### A search among crystals of space group Cm for a target minimum direct gap

The question considered here is which of 9 crystals of space group Cm reaches a minimum direct gap of 0.365 eV to within 0.030 eV. Calculations in SIESTA 5.4.2 with PBE+D3 address it, candidate by candidate. Prior to these calculations, the crystal structures were relaxed with PBE+D3(BJ). Values of the mean atomic mass, available beforehand for every candidate, are collected in the table below.

\begin{tabular}{lr}
\hline
candidate & mean atomic mass (u) \\
\hline
Ga3InSe4 & 80.0 \\
SiGeP2 & 40.7 \\
Ga5In3Se8 & 82.8 \\
GaIn3Te4 & 115.6 \\
AlInS3 & 47.6 \\
Bi5SbTe5Se4 & 141.4 \\
GaIn3S4 & 67.8 \\
Bi5SbTe8Se & 151.1 \\
GaIn3Se4 & 91.3 \\
\hline
\end{tabular}

As earlier results for crystals of space group Cm show, those with a higher mean atomic mass mostly have a smaller minimum direct gap, and this relationship informs the order in which candidates are examined. The search begins with GaIn3S4, for which the calculation gives 0.899 eV. The result is above the target, which points to a crystal with a higher mean atomic mass. For GaIn3Te4, with a mean atomic mass of 115.6 u, the value obtained is 0.154 eV. A straight line through the last two results places the target at a mean atomic mass of about 102.1 u. Of the remaining candidates, GaIn3Se4 comes nearest, with 91.3 u, and it gives 0.358 eV. The result matches the target of 0.365 eV within the tolerance, so this crystal is identified as the one sought.